Take 12 crystals of space group P-4m2. We look for a minimum direct gap of 2.292 eV, with a tolerance of 0.100 eV. We calculate one crystal after another with rSCAN in VASP 6.6.1.

The mean atomic mass is available for all candidates. Here are the values:

| candidate | mean atomic mass (u) |
|---|---|
| B2BiAs | 76.4 |
| Zr3HfO8 | 48.3 |
| GaInP2 | 61.6 |
| SiSnC2 | 42.7 |
| GaInAs2 | 83.6 |
| Mg3HgS4 | 50.2 |
| B2SbAs | 54.6 |
| SiC3 | 16.0 |
| AlBN2 | 16.5 |
| GaAlSb2 | 85.1 |
| GaInN2 | 53.1 |
| Zn3HgS4 | 65.6 |

Among crystals of space group P-4m2, earlier results link the two properties. A higher mean atomic mass mostly comes with a smaller minimum direct gap. That guides the next choice.

1. The first candidate is Zn3HgS4. Its minimum direct gap comes out at 1.560 eV.
2. We fell short. So we pick GaInN2, which has a lower mean atomic mass of 53.1 u. The result is 0.676 eV.
3. With GaInN2, we got further from the target. The rule of thumb did not hold here. The mean atomic mass clearly is not the whole story. We fell short. So we pick AlBN2, which has a lower mean atomic mass of 16.5 u. The result is 3.638 eV.
4. Above target. We go to SiSnC2, with its higher mean atomic mass of 42.7 u, and get 2.363 eV.

This is close enough to 2.292 eV. So this crystal is the one we wanted.